Task: find the biaxial strain in the (11-20) plane at which the band gap of Al5GaN6 (P31m) reaches 4.904 eV within 0.020 eV, using mBJ calculations in VASP 6.6.1. The geometries come from an earlier relaxation with PBE. Runs can be made at -2, -1, 0, +1 and +2 % only.

First, at 0 %, the result is 4.769 eV. Too low, so a probe at −1 % follows and gives 4.849 eV.

The last two runs, joined by a straight line, point to about −1.7 %. At −2 %, the closest available, the result is 4.917 eV. The target of 4.904 eV is met within the tolerance, and the search stops here.

Here are the runs in the order they were carried out.

```
strain (%)  band gap (eV)
0                   4.769
−1                  4.849
−2                  4.917
```